A target minimum direct gap among crystals of space group R3

Here's a search through 10 crystals of space group R3 for a minimum direct gap of 2.92 eV (tolerance 0.08 eV). Each minimum direct gap is an LDA calculation in SIESTA, done one candidate at a time.

For each candidate, the mean nearest-neighbour distance is already available from earlier calculations:

| candidate | mean nearest-neighbour distance (Å) |
|---|---|
| AlGa3O6 | 1.89 |
| NaLiNb2O6 | 1.96 |
| KNaNb2O6 | 2.05 |
| AlGa2InO6 | 1.93 |
| Li2TaNbO6 | 1.92 |
| Li7NbO6 | 1.90 |
| MgZnSi2O6 | 1.81 |
| ScIn3O6 | 2.09 |
| MgCdGe2O6 | 1.93 |
| Li7TaS6 | 2.36 |

What helps here is that, in earlier results for crystals of space group R3, a larger mean nearest-neighbour distance has mostly come with a smaller minimum direct gap. So the mean nearest-neighbour distance can guide which one to check.

Li2TaNbO6 comes first, at 3.44 eV. Too high. Moving to a larger mean nearest-neighbour distance, the next candidate is NaLiNb2O6 (1.96 Å), which gives 2.96 eV. It's within the tolerance, so this is the one. Total: two runs.